Our question: which of 15 crystals of two elements has a phonon-limited electron mobility at 300 K of 706 cm²/(V s), within 40 cm²/(V s)? We calculate the phonon-limited electron mobility at 300 K for one candidate at a time, with r2SCAN in VASP. The mobility also draws on other calculations: HSE06 bands from VASP, and GGA electron–phonon couplings from Quantum ESPRESSO. The table below lists the effective electron mass for each candidate. These values come from earlier calculations.

```
candidate             electron mass (mₑ)
GaN (zinc blende)                   0.17
GaP (zinc blende)                   0.31
Mg2Si (antifluorite)                0.25
Al4C3 (R-3m)                        0.35
ZnS (zinc blende)                   0.20
CdTe (zinc blende)                  0.09
SiGe (zinc blende)                  0.26
SnS2 (I-42d)                        0.38
ScN (P6_3/mmc)                      0.40
CdS (wurtzite)                      0.16
CdSe (wurtzite)                     0.10
MgTe (zinc blende)                  0.19
AlAs (zinc blende)                  0.31
SnO2 (rutile)                       0.21
ZnTe (wurtzite)                     0.11
```

We can use a trend seen in crystals of two elements. Those with a larger effective electron mass mostly have a lower phonon-limited electron mobility at 300 K.

We begin with GaP. Its calculated phonon-limited electron mobility at 300 K is 289 cm²/(V s).

With the result below the target, the search moved to SnO2, whose effective electron mass is smaller at 0.21 mₑ, and obtained 376 cm²/(V s).

Since the value is too low, a crystal with a smaller effective electron mass is chosen next. This is CdS, with 0.16 mₑ, and it gives 387 cm²/(V s).

To bring the value up, the next candidate has a smaller effective electron mass: CdSe (0.10 mₑ). The result is 707 cm²/(V s).

That is our crystal. In total we made four runs.